For FeCo2Pd (I4/mmm), we look for the biaxial strain in the (001) plane at which the strain normal to the plane equals -4.03 % to within 0.40 %. Each run uses CHGNet 0.3.0 in the chgnet package. We can run the calculation at -2.4, -1.2, +1.2 and +2.4 %, but not at any other setting.

A first run at +1.2 % yields -2.07 %.

The value so far is too high. Since a crystal that is stretched in a plane usually gets thinner across it, the next run moves to +2.4 %. It gives -3.98 %.

The result is close enough to -4.03 %, and no further runs are needed.